**Screening crystals of space group R3m for a target density**

Among 14 crystals of space group R3m, we look for a density of 9.1 g/cm³, within 0.2 g/cm³, and run PBE in GPAW 26.7.0 on one candidate at a time. The known mean atomic mass of all candidates appears in the table below.

| candidate | mean atomic mass (u) |
|---|---|
| TiVCN | 31.21 |
| Hg2PCl | 116.90 |
| LaScSb2O6 | 52.34 |
| TaNbV3Mn | 80.27 |
| NbGe2B | 62.24 |
| SnSeS | 76.58 |
| CdCoO2 | 50.84 |
| InAuTeS | 117.86 |
| Cu3Pd3Sn2 | 93.41 |
| ZnCdO2 | 52.45 |
| Al2O3 | 20.39 |
| Ni3PtSn4 | 105.75 |
| SnPbO2 | 89.48 |
| Ge2SnN4 | 45.71 |

The choice follows a trend in earlier results for crystals of space group R3m: a higher mean atomic mass usually comes with a higher density. The search starts with Cu3Pd3Sn2 and yields 9.9 g/cm³. Too high. The next candidate, TaNbV3Mn, has a lower mean atomic mass (80.27 u) and yields 9.1 g/cm³. TaNbV3Mn yields 9.1 g/cm³ and so meets the target. The search takes two runs.